## Tuning the volume per atom of HfSnSe2S2 (P3m1) by biaxial strain in the (0001) plane

The aim is to find the biaxial strain in the (0001) plane that gives HfSnSe2S2 (P3m1) a volume per atom of 24.53 Å³, to within 0.05 Å³. Runs with optB88-vdW in CP2K 2026.2 settle the question. Runs are available only at the following settings: -1, 0, +1 and +2 %.

At 0 %, the starting point, the result is 24.87 Å³. Going to -1 % is the natural next step, because the value is too high and stretching a crystal usually gives it more volume. The run at -1 % gives 24.53 Å³. That is within the tolerance of the target, so the search ends after two runs in total.